The task is to find, among 12 gold-doped crystals, a crystal with a substitution energy of 2.5 eV to within 0.3 eV. Each candidate is calculated in turn with PET-OMat-S in UPET.

Earlier calculations provide the change in volume per atom for every candidate, as summarised below.

<table>
<tr><th>candidate</th><th>crystal structure</th><th>defect</th><th>change in volume (%)</th></tr>
<tr><td>PtSi</td><td>Pnma</td><td>Au-doped, cell of 32 atoms</td><td>0.90</td></tr>
<tr><td>ZnHg2Te3</td><td>C2</td><td>Au-doped, cell of 24 atoms</td><td>-2.48</td></tr>
<tr><td>Ti</td><td>hcp</td><td>Au-doped, cell of 36 atoms</td><td>0.02</td></tr>
<tr><td>CoSi</td><td>P2_13</td><td>Au-doped, cell of 32 atoms</td><td>2.52</td></tr>
<tr><td>Mg4ZnO5</td><td>R-3m</td><td>Au-doped, cell of 40 atoms</td><td>2.57</td></tr>
<tr><td>HgS</td><td>zinc blende</td><td>Au-doped, cell of 54 atoms</td><td>-0.57</td></tr>
<tr><td>LiPd2Sn</td><td>Heusler</td><td>Au-doped, cell of 32 atoms</td><td>1.13</td></tr>
<tr><td>Th8Cd3Cu</td><td>P422</td><td>Au-doped, cell of 24 atoms</td><td>-0.82</td></tr>
<tr><td>SnPb2S3</td><td>P-3m1</td><td>Au-doped, cell of 24 atoms</td><td>0.12</td></tr>
<tr><td>Zn2In2CdO6</td><td>R3m</td><td>Au-doped, cell of 44 atoms</td><td>1.05</td></tr>
<tr><td>PtN2</td><td>Pa-3</td><td>Au-doped, cell of 24 atoms</td><td>1.70</td></tr>
<tr><td>ZrO2</td><td>P4_2/nmc</td><td>Au-doped, cell of 48 atoms</td><td>2.19</td></tr>
</table>

Earlier results for gold-doped crystals show that those with a larger change in volume per atom mostly have a higher substitution energy, and this guided the choice of candidates.

1. We begin with Au-doped PtSi, which gives 1.8 eV.
2. With the result too low, the search moves to Au-doped LiPd2Sn, whose change in volume per atom of 1.13 % is larger, and obtains 1.1 eV.
3. The result for Au-doped LiPd2Sn runs against the rule of thumb and away from the target, indicating that the change in volume per atom does not fully determine it. The search proceeds. Since the result lies below the target, we turn to a crystal with a larger change in volume per atom, namely Au-doped PtN2 (1.70 %), which yields 2.3 eV.

Since this result lies within the tolerance, the crystal is the one sought, and no further candidates were needed.